Among 12 films with (10-10) faces, we look for an ionisation energy of 5.35 eV, within 0.10 eV. Calculations with HSE06@PBE in GPAW handle one candidate at a time. Before these calculations, the structures had already been relaxed with PBEsol.

Earlier calculations already give the band gap of each candidate. The table below lists them.

| candidate | crystal structure | film | band gap (eV) |
|---|---|---|---|
| ZnO(10-10) | wurtzite | 14.0 Å | 2.51 |
| SiGe(10-10) | wurtzite | 10.2 Å, H-capped | 1.47 |
| SiO2(10-10) | – | 7 Å, O at the surface | 4.03 |
| ZnSe(10-10) | wurtzite | 10.3 Å | 2.72 |
| GaInS3(10-10) | R32 | 7.4 Å | 2.41 |
| BeO(10-10) | wurtzite | 14.0 Å | 7.34 |
| Ga3SbAs2(10-10) | – | 10 Å, Sb at the surface | 0.76 |
| MgTe(10-10) | P6_3mc | 3.9 Å | 3.64 |
| Zn2TeS(10-10) | – | 7 Å, S at the surface | 2.75 |
| Al5GaN6(10-10) | P31m | 4.7 Å | 3.16 |
| CdSe(10-10) | wurtzite | 18.6 Å | 1.74 |
| Ga3Sb2P(10-10) | – | 11 Å, P at the surface | 0.92 |

In earlier results for films with (10-10) faces, those with a larger band gap mostly had a higher ionisation energy. This rule shapes which candidate comes next.

The first candidate is Zn2TeS(10-10). Its ionisation energy comes out at 6.40 eV. This is above the target. A candidate with a smaller band gap should help, and SiGe(10-10) has one, at 1.47 eV. Its result is 4.77 eV. Following a straight line through the last two points leads to a band gap of about 1.93 eV. Among the remaining crystals, CdSe(10-10) is closest, at 1.74 eV. It yields 6.20 eV. Here the search comes to an end. The results and the guiding rule suggest that the band gap of the wanted crystal lies between 1.47 eV and 1.74 eV. Every untried candidate lies outside that range. The best result, 4.77 eV, belonged to SiGe(10-10). That closes the search after three runs.